**Selecting from crystals that contain tin by mean nearest-neighbour distance**

To find a mean nearest-neighbour distance of 2.38 Å, within 0.04 Å, among 13 crystals that contain tin, we calculate the mean nearest-neighbour distance of single candidates in turn, with PBEsol in GPAW 26.7.0. We start from the mean atomic mass of the candidates, known in advance and given in the following table.

| candidate | structure | mean atomic mass (u) |
|---|---|---|
| GeSn2Pb | P3m1 | 129.31 |
| MgAgHgSn | F-43m | 112.87 |
| In2SnF6 | Fm-3m | 51.37 |
| Sr2Ca2GeSn | Pmn2_1 | 74.46 |
| Au2Sn | I4/mmm | 170.88 |
| SrSnO3 | Imma | 50.87 |
| Ag3Au3Sn2 | Pmm2 | 143.99 |
| SiSn | I2_12_12_1 | 73.40 |
| HfNiSn | half-Heusler | 118.63 |
| SiGeSn | P3m1 | 73.14 |
| SnBiSbS4 | I-4m2 | 82.53 |
| Si4Ge2SnC3 | P3m1 | 41.23 |
| GeSnPbC | R3m | 102.64 |

Earlier results for crystals that contain tin show that those with a higher mean atomic mass mostly have a larger mean nearest-neighbour distance. We use this to guide the choice.

We begin with Ag3Au3Sn2, for which the calculation gives 2.88 Å. The value lies above the target. Moving to a lower mean atomic mass, we calculate SnBiSbS4, whose mean atomic mass is 82.53 u, and get 2.75 Å. The result is above the target. We therefore try Si4Ge2SnC3, with a lower mean atomic mass of 41.23 u, and obtain 2.01 Å. A linear estimate from the last two results points to a mean atomic mass of about 61.88 u. Of those left, In2SnF6 is nearest at 51.37 u. It gives 2.22 Å. This is too low, so we turn to a crystal with a higher mean atomic mass: SiGeSn, whose mean atomic mass is 73.14 u. It gives 2.49 Å. After five runs, the search ends without a match. Taken together, the results so far and the rule that guided the search place the wanted crystal at a mean atomic mass between 51.37 u and 73.14 u, yet none of the untried candidates falls in that range. The closest result was that of SiGeSn, at 2.49 Å.